## Searching among crystals of space group I-42m for a given minimum direct gap

The task: find which of 12 crystals of space group I-42m reaches a minimum direct gap of 2.93 eV, within 0.10 eV, calculating one candidate at a time with PBEsol in Quantum ESPRESSO 7.5. Known values of volume per atom from earlier calculations:

\begin{tabular}{lr}
\hline
candidate & volume per atom (Å³) \\
\hline
CaCu2SnSe4 & 25.246 \\
ZnCu2SiTe4 & 26.131 \\
ZnAu2SiS4 & 19.975 \\
KScTi2O6 & 10.833 \\
ZrSn3O8 & 11.404 \\
Cs3TaO8 & 18.438 \\
In2CdSe4 & 27.865 \\
GaAl3As4 & 22.875 \\
Li2MgGeSe4 & 23.668 \\
AlCd2AgTe4 & 32.025 \\
SrCaTi2O6 & 11.416 \\
ZrAl2PbO6 & 10.276 \\
\hline
\end{tabular}

For crystals of space group I-42m, earlier results link a larger volume per atom to lower values of minimum direct gap in most cases, which guides the choice of candidate. For Li2MgGeSe4, the first candidate, the minimum direct gap is 1.69 eV. The value is too low, so SrCaTi2O6 is tried next for its smaller volume per atom of 11.416 Å³. It gives 2.24 eV. Too low. Moving to a smaller volume per atom, the next candidate is ZrAl2PbO6 (10.276 Å³), which yields 2.87 eV. The search therefore ends here with the crystal sought.